Goal: a lattice parameter a of 4.5056 Å, within 0.0400 Å, among 14 crystals of space group Pm-3n. Candidates are run singly with SevenNet-0 in SevenNet. Candidates and their mean atomic mass, known beforehand:

<table>
<tr><th>candidate</th><th>mean atomic mass (u)</th></tr>
<tr><td>Zr3Tl</td><td>119.5</td></tr>
<tr><td>Ta3Au</td><td>185.0</td></tr>
<tr><td>Cu3As</td><td>66.4</td></tr>
<tr><td>Nb3Al</td><td>76.4</td></tr>
<tr><td>VPb3</td><td>168.1</td></tr>
<tr><td>Nb3Au</td><td>118.9</td></tr>
<tr><td>Cr3Pt</td><td>87.8</td></tr>
<tr><td>Nb3Bi</td><td>121.9</td></tr>
<tr><td>Nb3In</td><td>98.4</td></tr>
<tr><td>Cr3Si</td><td>46.0</td></tr>
<tr><td>V3Au</td><td>87.4</td></tr>
<tr><td>Nb3Rh</td><td>95.4</td></tr>
<tr><td>Nb3Pt</td><td>118.4</td></tr>
<tr><td>Nb3Ni</td><td>84.4</td></tr>
</table>

Earlier results for crystals of space group Pm-3n show that those with a higher mean atomic mass mostly have a larger lattice parameter a. This guides the choice of the next candidate.

The search starts with VPb3: lattice parameter a is 5.9856 Å. The result is above target. Next is Cr3Si, with a lower mean atomic mass of 46.0 u, giving 4.5178 Å. This is close enough to 4.5056 Å. The crystal sought has been found after two runs.